For AgBr (rock salt), the volume per atom is to be brought to 25.39 Å³, within 0.60 Å³, by choosing the share of Ag replaced by K. Calculations with PBEsol in SIESTA at different settings settle the question. Here the available settings are 0, 25, 50, 75 and 100 %, and results exist for no others.

We begin at 100 % and obtain 35.10 Å³. We started at one end of the available settings, and the value there is too high. Only the settings on the opposite side can help, so the next run uses 75 % and yields 31.29 Å³. On a straight line through the last two points, the target lies at about 36 %. The closest setting we can use is 25 %, and there the result is 25.29 Å³. Since this lies within the tolerance of the target value, we stop here, having made three runs in total.